Using LDA in Quantum ESPRESSO 7.5, the effective hole mass of 14 crystals that contain selenium is calculated one candidate at a time until one lies within 0.060 mₑ of 0.541 mₑ. Before these calculations, all structures had been relaxed with PBEsol.

The minimum direct gap of each candidate, known from earlier calculations, is listed below.

```
candidate   structure  minimum direct gap (eV)
ZnCdSe2          P3m1                     0.48
LiSiBSe4          I-4                     2.54
Cd4SeS3            Pm                     0.67
Rb2SeI3Cl3        R3m                     1.40
CdSe2O5          C2/c                     3.21
Zn4Te3Se           Pm                     0.69
La2SeO2         P-3m1                     2.42
Zn3Be2Se4S      I-4m2                     1.79
ZnCd2SeS2        P3m1                     0.46
NaLaSe2          R-3m                     2.54
MgSe2O5          C2/c                     3.46
AlGaCu2Se4        I-4                     0.41
CdSnSe2           R3m                     0.67
RbLaSe2          R-3m                     2.41
```

Since earlier results for crystals that contain selenium mostly pair a larger minimum direct gap with a larger effective hole mass, the candidates are chosen accordingly.

1. The search begins with Zn3Be2Se4S. Its effective hole mass is 0.330 mₑ.
2. This is too low, so a crystal with a larger minimum direct gap is next: RbLaSe2, with a minimum direct gap of 2.41 eV. It gives 0.584 mₑ.

The crystal matches the target value 0.541 mₑ within the tolerance, which ends the search.